**Finding the strain along [001] under uniaxial stress at which SnPb4Se5 (I4/mmm) reaches a wanted density**

We look for the strain along [001] under uniaxial stress at which SnPb4Se5 (I4/mmm) has a density of 7.466 g/cm³ (to within 0.010 g/cm³), using PBE in VASP 6.6.1. Runs can be performed at -1.6, -0.8, 0, +0.8 and +1.6 %, but not at any intermediate setting.

Our first run is at +1.6 % and gives 7.425 g/cm³. The value we have is too low, and stretching a crystal usually lowers its density. This places the next run at 0 %, which returns 7.522 g/cm³. A straight line through the last two runs reaches the target at about +0.92 %. The nearest available setting, +0.8 %, gives 7.473 g/cm³. The result falls within the tolerance, and no further runs are needed.